Tuning the volume per atom of MoTeSe (P-6m2) by biaxial strain in the (0001) plane

The task in this entry is to find the biaxial strain in the (0001) plane at which the volume per atom of MoTeSe (P-6m2) comes to 22.135 Å³, with a tolerance of 0.050 Å³. I use PET-OMat-S+D3(BJ) in UPET. Calculations can be done at -1, 0, +1 and +2 % and at no other settings.

The first run, at 0 %, gives 21.837 Å³. With the value too low at this point, I use the fact that stretching a crystal usually gives it more volume. Accordingly I run +2 % next, which gives 22.498 Å³. A linear estimate from the last two runs puts the target near +0.9 %. I run at +1 %, the closest available setting, and get 22.158 Å³. This meets the target of 22.135 Å³ within the tolerance, so no further run is needed.